Band gap screening across crystals of three elements

Question: which of 11 crystals of three elements has a band gap of 0.6 eV, within 0.1 eV? Band gap was calculated one candidate at a time with HSEsol in VASP. Structures were not relaxed at this level but taken from a PBEsol relaxation. Known beforehand for each candidate is its mean atomic mass:

```
candidate              mean atomic mass (u)
ScNiSb (half-Heusler)                    75
Sc2GaN3 (Immm)                           34
HfSi5Ge6 (P3m1)                          63
CrIn6O12 (R-3)                           49
SrCu2O2 (I4_1/amd)                       49
SrSnS3 (Pnma)                            61
Al3InN4 (P3m1)                           31
KSnAs (P6_3/mmc)                         78
SiGeO4 (Cmmm)                            27
Na6BiSb (P-6m2)                          59
LiCuO2 (C2/m)                            26
```

The choice is guided by earlier results for crystals of three elements, where a higher mean atomic mass mostly came with a smaller band gap. The first run, for SrSnS3, gives 1.5 eV. Too high. Moving to a higher mean atomic mass, I ran ScNiSb (mean atomic mass 75 u) and got 0.4 eV. Below target, so the next candidate has a lower mean atomic mass: HfSi5Ge6 at 63 u. It gives 0.5 eV. That is close enough to 0.6 eV to be within the tolerance, so this crystal is the one sought.